### Effect of pressure on the maximum zone-centre phonon frequency without LO shift of AlNiCu2 (F-43m)

We want the pressure at which AlNiCu2 (F-43m) has a maximum zone-centre phonon frequency without LO shift of 320.8 cm⁻¹, to within 1.0 cm⁻¹. The runs below use PBEsol in the unnamed plane-wave code. Keep in mind that the calculations are available at 0, 1.5, 3 and 6 GPa and at no other settings.

Starting at 0 GPa, we obtain 315.4 cm⁻¹. Starting from an extreme setting, the first result was too low. Settings on that side are exhausted by definition, so we move inward to 3 GPa. The result there is 325.2 cm⁻¹. A linear estimate from the last two runs puts the target near 1.7 GPa. We run at 1.5 GPa, the closest available setting, and get 320.4 cm⁻¹. This falls inside the tolerance, so no further runs are needed. In total the search took three runs.

For reference, every run is collected in the following table in the order it was carried out.

| pressure (GPa) | max. phonon at Γ, no LO shift (cm⁻¹) |
|---|---|
| 0 | 315.4 |
| 3 | 325.2 |
| 1.5 | 320.4 |